## Finding a suitable maximum gap near the Fermi level among point defects in crystals that contain silicon

Which of 10 point defects in crystals that contain silicon has a maximum gap near the Fermi level of 2.36 eV, within 0.10 eV? To answer this, we calculate the maximum gap near the Fermi level with PBE in VASP 6.6.1, one candidate at a time. For each candidate, the distance to the site's neighbours is known from earlier calculations:

| candidate | crystal structure | defect | mean distance to neighbours (Å) |
|---|---|---|---|
| HfSi3O8 | P2/m | 12.5% N | 2.00 |
| SiC2N4 | Pn-3m | B-doped, cell of 28 atoms | 1.31 |
| Si3SnO8 | P2/m | 6.25% N | 1.96 |
| Zn2SiO4 | I-42d | Cu-doped, cell of 28 atoms | 1.98 |
| Si5SnC6 | R3 | N-doped, cell of 24 atoms | 2.00 |
| Hf3Si3N8 | R3 | O-doped, cell of 28 atoms | 1.92 |
| BaAlSiH | P3m1 | Zn-doped, +0.5% biaxial strain in the (0001) plane, cell of 36 atoms | 1.76 |
| SiGe | Pmm2 | Bi-doped, cell of 32 atoms | 2.69 |
| Zr2SiSnO8 | I-4m2 | Ga-doped, cell of 48 atoms | 1.85 |
| Y2Si2O7 | C2/m | 25% Ga | 1.84 |

Since earlier results for point defects in crystals that contain silicon show that a larger distance to the site's neighbours mostly goes with a smaller maximum gap near the Fermi level, we can use the distance to the site's neighbours to guide the choice.

We begin with HfSi3O8 with 12.5% N. Its maximum gap near the Fermi level comes out as 0.86 eV. That is too low, so the next candidate should have a smaller distance to the site's neighbours: Y2Si2O7 with 25% Ga, at 1.84 Å. It gives 4.60 eV. This is above the target. A larger distance to the site's neighbours should help. Cu-doped Zn2SiO4 has a distance to the site's neighbours of 1.98 Å, and its result is 1.59 eV. Below the target: a smaller distance to the site's neighbours is needed, and O-doped Hf3Si3N8, at 1.92 Å, gives 2.37 eV. This matches the target within the tolerance, so this crystal is the one we were looking for.